**Finding the biaxial strain in the (001) plane that gives Ba2ZrTiO6 (P4/mmm) a chosen in-plane stress**

We want the in-plane stress of Ba2ZrTiO6 (P4/mmm) at -5.685 GPa, within 1.000 GPa. Calculations with PBEsol in VASP 6.6.1 tell us which biaxial strain in the (001) plane achieves this. Runs are available at -3, -1.5, +1.5 and +3 % and at no other setting, so the answer must be one of these.

We begin at +1.5 %, which gives 4.911 GPa.

So far the result is too high. We know that more stretching needs more tensile stress. This points us to -1.5 %, and the run there gives -5.767 GPa. The result matches -5.685 GPa within the tolerance, which ends the search.